The question was which of 12 films with (11-20) faces would reach an ionisation energy of 4.747 eV, to within 0.050 eV. To answer it, the ionisation energy was calculated for one candidate after another with PBE+D3(BJ), using GPAW. The atomic positions and cell shapes came from an earlier relaxation with PBEsol.

Earlier calculations had given the band gap for each candidate, as shown in the following table.

```
candidate,crystal structure,film,band gap (eV)
AlGa2BAs4(11-20),P3m1,3.8 Å,1.4
GaInN2(11-20),P3m1,6.7 Å,1.0
Al3GaO6(11-20),R-3,4.8 Å,2.9
GaInBiSb(11-20),R3m,9.1 Å,0.5
SiGe2Pb(11-20),R3m,4.2 Å,0.4
GaSb(11-20),wurtzite,8.6 Å,1.0
Ga3SbAsP(11-20),P3m1,8.1 Å,0.9
AgInTe2(11-20),R3m,4.6 Å,1.6
RbKCl2(11-20),R-3m,6.8 Å,4.1
In2SbAs(11-20),R3m,4.5 Å,1.4
MgZnSe2(11-20),R3m,6.1 Å,2.3
MgTe(11-20),wurtzite,11.4 Å,2.7
```

Earlier results showed a trend for films with (11-20) faces: those with a larger band gap mostly had a higher ionisation energy. This guided which candidate was tried.

The first calculation was for MgTe(11-20), and the result was 5.863 eV.

Since the result was above the target, I moved to a smaller band gap and took GaInN2(11-20) (1.0 eV). This gave 5.490 eV.

The value was too high. The next candidate therefore had a smaller band gap: SiGe2Pb(11-20), with 0.4 eV, which gave 4.605 eV.

A linear estimate from the last two results placed the target at a band gap of about 0.5 eV. The nearest candidate left was GaInBiSb(11-20) (0.5 eV), which gave 4.332 eV.

For GaInBiSb(11-20), the result went the wrong way, against the rule of thumb. The band gap was therefore not the whole story, and the search continued. Since the result was below the target, I moved to a larger band gap and took Ga3SbAsP(11-20) (0.9 eV). This gave 4.759 eV.

This crystal was therefore the one sought, found after five runs.